The aim is to find, among 11 point defects in crystals that contain rhenium, one with a substitution energy of 0.707 eV (tolerance 0.100 eV). Each candidate is calculated in turn with PET-OMAD-S in UPET.

Each candidate already has a calculated distance to the site's neighbours from earlier work. These are the values:

| candidate | crystal structure | defect | mean distance to neighbours (Å) |
|---|---|---|---|
| HgReO3 | cubic perovskite | Ga-doped, cell of 40 atoms | 1.997 |
| Re | hcp | Mo-doped, cell of 36 atoms | 2.758 |
| Re2C | P6_3/mmc | N-doped, cell of 24 atoms | 2.154 |
| NbReSi | P-62m | Al-doped, cell of 27 atoms | 2.464 |
| ReW2O9 | Cmmm | Ta-doped, cell of 24 atoms | 1.959 |
| Re3MoTe4S4 | R3m | Bi-doped, cell of 24 atoms | 2.851 |
| ReMoO6 | P4mm | Nb-doped, cell of 32 atoms | 1.959 |
| ReB2 | P6_3/mmc | Ga-doped, cell of 24 atoms | 2.017 |
| AlRe3 | Cmcm | Ga-doped, cell of 24 atoms | 2.679 |
| Li2IrReO6 | R3 | Mo-doped, cell of 40 atoms | 1.915 |
| ReMoTe2S2 | Imm2 | As-doped, cell of 24 atoms | 2.629 |

Previous results for point defects in crystals that contain rhenium say that a larger distance to the site's neighbours mostly means a higher substitution energy, at least within this group. The search relies on that.

Ga-doped AlRe3 first: 0.279 eV. Below target, so the next candidate has a larger distance to the site's neighbours: Mo-doped Re at 2.758 Å. It gives 0.370 eV. Too low. Moving to a larger distance to the site's neighbours, I ran Bi-doped Re3MoTe4S4 (distance to the site's neighbours 2.851 Å) and got 0.666 eV. That is close enough to 0.707 eV to be within the tolerance, so this crystal is the one sought.